The aim here is to find the pressure at which the change in volume per atom of H2C4SN (P2_1/c) comes to −7.02 %, within 0.50 %. Each step is an rVV10 calculation run in the unnamed plane-wave code. Calculations are available only at 1.5, 3, 4.5 and 6 GPa, so the answer has to be one of these settings.

The first run, at 3 GPa, gives −11.71 %.
The value is below the target. With only one point we cannot tell the direction, so we try 4.5 GPa as well, which gives −14.99 %.
Fitting a straight line to the last two runs puts the target at about 0.9 GPa. We take 1.5 GPa, as close as we can get, and find −7.19 %.
The result is therefore acceptable and no further runs are needed.